At which strain along [110] under uniaxial stress does InN (zinc blende) reach a mean nearest-neighbour distance of 2.154 Å, within 0.001 Å? We determine this by PBEsol calculations with VASP 6.6.1. In this protocol, the allowed settings are fixed to -1.5, 0, +1.5 and +3 %. Intermediate settings cannot be run.

Run 1 is made at +3 %. Result: 2.163 Å. Known from physics: stretching a crystal usually moves its atoms apart. With the current value too high, the search moves to 0 % and obtains 2.160 Å. The direction was right, but the step was too short. The next run is at −1.5 %, further on. It gives 2.155 Å. With this, the target of 2.154 Å is met within the tolerance, and the search stops.